Finding the biaxial strain in the (001) plane that gives ZnNi3C (Pm-3m) a set density

PBEsol calculations in VASP 6.6.1 are used to find the biaxial strain in the (001) plane at which ZnNi3C (Pm-3m) has a density of 8.04 g/cm³, to within 0.02 g/cm³. Runs are limited to 0, +1, +2 and +3 %.

Run 1 at 0 % yields 8.16 g/cm³. So far the result is too high. Because stretching a crystal usually lowers its density, the search moves to +2 %. The result there is 7.94 g/cm³. The last two points put the target near +1.1 % on a straight line. Run at +1 %, the nearest available, gives 8.05 g/cm³. +1 % gives 8.05 g/cm³, within tolerance. Search done after three runs.